Which of 11 crystals of space group Pmmm has a density of 2.38 g/cm³, to within 0.20 g/cm³? We calculate the density for one candidate at a time, using PBE in VASP.

The mean atomic mass is already known for all the candidates. It is listed below.

| candidate | mean atomic mass (u) |
|---|---|
| Sn2Bi3O3 | 114.0 |
| CdSe | 95.7 |
| Si4O | 25.7 |
| AlSiN | 23.0 |
| CaInH | 52.0 |
| Si5C | 25.4 |
| TaSnBr | 126.5 |
| MgCd3O4 | 53.2 |
| MgSiN | 22.1 |
| Ti2RuGe5 | 70.0 |
| ZrH | 46.1 |

In earlier results for crystals of space group Pmmm, the mean atomic mass and the density mostly rise together, with a higher mean atomic mass going with a higher density. This tells us which candidate to pick.

First, Sn2Bi3O3: the calculation gives 9.40 g/cm³.

The result is above the target, so the next candidate should have a lower mean atomic mass. We choose AlSiN, with 23.0 u, and get 2.33 g/cm³.

That falls within the tolerance, so the search among the crystals is complete.